At which biaxial strain in the (100) plane does the mean nearest-neighbour distance of Cu2CN2 (I4/mmm) come to 1.573 Å, within 0.001 Å? Calculations with PBEsol in GPAW are used to answer this. Calculations are available only at the following settings: -2.25, -1.5, -0.75 and 0 %.

The first run, at 0 %, gives 1.584 Å. Because stretching a crystal usually moves its atoms apart, a value that is too high points the search towards -0.75 %, where the result is 1.581 Å.

The last two runs, joined by a straight line, point to about -2.75 %. The nearest setting that can be used is -2.25 %, giving 1.573 Å. This is within the tolerance, and the search ends after three runs.